**Crystals of three elements: identification of a crystal with a target minimum direct gap**

This section searches 13 crystals of three elements for a minimum direct gap of 2.70 eV, within 0.20 eV. Calculations are done individually with VASP, using PBE. The crystal structures had been relaxed with r2SCAN before these calculations.

The table below gives the mean atomic mass for each candidate.

| candidate | mean atomic mass (u) |
|---|---|
| ScAlO3 (R3c) | 23.99 |
| Si2GeO6 (C222) | 24.98 |
| NaZnF3 (Pnma) | 29.07 |
| ZrSiO4 (P2_1/c) | 30.55 |
| CaAu2O4 (I4_1/a) | 71.14 |
| ScSbO4 (I-4) | 38.45 |
| YScO3 (Imma) | 36.37 |
| NaCoO2 (R-3m) | 28.48 |
| Sc3GaN4 (P4/mmm) | 32.58 |
| Al2GaAs3 (Imm2) | 58.08 |
| Zr3GeO8 (Pmmm) | 39.52 |
| AlIn3N4 (Pc) | 53.43 |
| Si7SnC8 (P3m1) | 25.71 |

For crystals of three elements, earlier results indicate that a higher mean atomic mass mostly goes with a smaller minimum direct gap. The next candidate is chosen on this basis. Al2GaAs3 is calculated first and gives 1.44 eV. Below target. Next is Zr3GeO8, with a lower mean atomic mass (39.52 u). Result: 1.18 eV. Zr3GeO8 moved the result away from the target. The mean atomic mass is evidently an incomplete guide, and the search continues. Since the value is below the target, Si7SnC8 is chosen next for its lower mean atomic mass of 25.71 u. It yields 2.51 eV. The crystal therefore matches the target, and no further candidates are needed.